Finding a target volume per atom among crystals of space group P4mm

Calculations with HSE06 in the unnamed plane-wave code, one candidate at a time, should find which of 8 crystals of space group P4mm has a volume per atom of 22.055 Å³ within 0.500 Å³.

Each candidate comes with a known mean atomic mass, as listed below:

```
candidate,mean atomic mass (u)
PbTiO3,60.6
BaTiSe3,84.4
BaTiO3,46.6
RbNbO3,45.3
BaTiS3,56.3
KNbO3,36.0
TiPbSe3,98.4
TiPbS3,70.2
```

To choose among the candidates, the search uses what earlier results show for crystals of space group P4mm, namely that a higher mean atomic mass mostly comes with a larger volume per atom.

1. The first candidate, TiPbSe3, gives 28.612 Å³.
2. A lower mean atomic mass should bring the value down, so we try TiPbS3 (70.2 u) and find 24.673 Å³.
3. Joining the last two results by a straight line, we expect the target at a mean atomic mass of about 51.5 u. BaTiS3, at 56.3 u, lies nearest and gives 22.395 Å³.

The crystal thus fulfils the condition, and the search ends after three runs.